### Screening crystals that contain silicon by band gap

We searched 10 crystals that contain silicon for a band gap of 2.524 eV within 0.100 eV, running AM05 in SIESTA 5.4.2 on one candidate at a time. The mean atomic mass was already known for each candidate and is listed below.

\begin{tabular}{lr}
\hline
candidate & mean atomic mass (u) \\
\hline
Ti3V3Si2C4 (P3m1) & 33.4 \\
Si7Ge (P-43m) & 33.7 \\
Si14GeSn (P-42m) & 36.5 \\
Si3CO8 (P3m1) & 18.7 \\
Ta2W2Si7Ge (Imm2) & 83.2 \\
VCoSi (half-Heusler) & 46.0 \\
SiGeSn2O8 (P-4m2) & 38.8 \\
Pt4RuMoSi6 (Pm) & 95.5 \\
RuSi2 (fluorite) & 52.4 \\
SiGeO4 (P-42\_1m) & 27.5 \\
\hline
\end{tabular}

Among crystals that contain silicon, earlier results had shown that the band gap was mostly smaller where the mean atomic mass was higher. We used this to pick candidates.

The first candidate was Ta2W2Si7Ge, with a band gap of 0.000 eV. Too low: the next choice was SiGeSn2O8, whose mean atomic mass was lower at 38.8 u. The result was 1.803 eV. From a straight line through the two latest results, the target lay near a mean atomic mass of 21.0 u. We took Si3CO8, at 18.7 u, and obtained 4.716 eV. Following a straight line through the last two points to a mean atomic mass of about 33.8 u, we chose Si7Ge (33.7 u). The result was 0.345 eV. A straight line through the last two results put the target at a mean atomic mass of about 26.2 u. Of those left, SiGeO4 came nearest, at 27.5 u, and gave 2.461 eV. This was the crystal the search had been looking for, found after five runs.